Pressure and the band gap of KAuSeO6 (P312)

Calculations with PBE in VASP 6.6.1 show at which pressure the band gap of KAuSeO6 (P312) comes to 1.58 eV, within 0.01 eV. The available settings are 0, 4, 8 and 12 GPa. No others can be used.

At 0 GPa, the first run yields 1.46 eV. The search started from an extreme setting. That run gave a value that was too low. All remaining settings therefore lie on one side. The next choice was 4 GPa, which gave 1.54 eV.

The direction was right, the step too short. A run at 8 GPa goes further and gives 1.58 eV. This matches the target within the tolerance, so the search ends after three runs.